**Solution: tuning the Debye temperature of NaCl (rock salt) through the pressure**

I want the pressure at which NaCl (rock salt) has a Debye temperature of 314 K, to within 3 K. To find it, I run PBEsol calculations in VASP 6.6.1. I can only carry out calculations at 0, 2, 4 and 6 GPa and at no other setting.

My first calculation is at 2 GPa, and the result is 338 K.

Too high. I need a second run to see which way to move, and at 4 GPa I obtain 354 K.

The straight line through the last two runs crosses the target at about -1.0 GPa. I therefore calculate at 0 GPa, the nearest setting, which yields 314 K.

This is within the tolerance, so the search ends here after three runs.